## Step by step: screening films that contain oxygen for their electron affinity

The task is to pick, from 14 films that contain oxygen, the one whose electron affinity is 3.0 eV within 0.2 eV. We work through the candidates one by one, using LDA in SIESTA. Before these calculations, the crystal structures had been relaxed with a different method, HSE06. The following table collects the band gap of each candidate from earlier calculations.

```
candidate          crystal structure    film  band gap (eV)
ZnGeO3(10-11)                    R-3   4.1 Å            2.3
SrO2(100)                       Cmcm   5.2 Å            3.2
Li3AlGa2O6(010)                   Cm   4.6 Å            2.3
ZrGeO4(101)                   I4_1/a   4.4 Å            3.1
HfO2(101)                   P4_2/nmc  14.6 Å            4.0
Ga2O3(010)                      Pbcn   5.0 Å            1.3
CaAl2O4(010)                  P2_1/m   5.7 Å            4.0
SrCa4O5(010)                    C2/m   3.4 Å            3.0
TaNO(110)                     P2_1/c  10.5 Å            1.7
TaGaO4(001)                     P2/c   5.0 Å            2.7
BaMoO4(001)                   I4_1/a   9.5 Å            4.0
ScTaO4(110)                     P2/c   3.7 Å            3.6
CuScO2(11-20)                   R-3m   9.6 Å            2.4
K2Ge2Pb2O7(10-10)                P-3  15.0 Å            2.4
```

Among films that contain oxygen, earlier results show that the electron affinity is mostly smaller when the band gap is larger. This guides our choice of candidate. Starting with ScTaO4(110), we get an electron affinity of 3.4 eV. To bring the value down toward the target, we try HfO2(101), with a larger band gap of 4.0 eV. The result is 3.0 eV. We are now close enough to the target of 3.0 eV, and this crystal is the one we wanted.